To locate the strain along [110] under uniaxial stress at which Zr2HfTiO8 (I-4) attains a transverse strain of 1.1 % within 0.1 %, we performed MACE-MPA-0 calculations in MACE at several settings. The setup permits computations at -2, -1, +1 and +2 %, and no further settings are included in the series.

The search opens with a run at +1 %, which gives -0.6 %.
As the current result is too low and a crystal that is stretched in one direction usually shrinks across it, the search continues on the side this indicates, with -1 %. That run gives 0.6 %.
Drawing a straight line through the two most recent results, we estimate that the target is reached near -1.8 %. We therefore run at -2 %, the closest available setting, and obtain 1.1 %.
The target of 1.1 % is thus met within the tolerance, which concludes the search.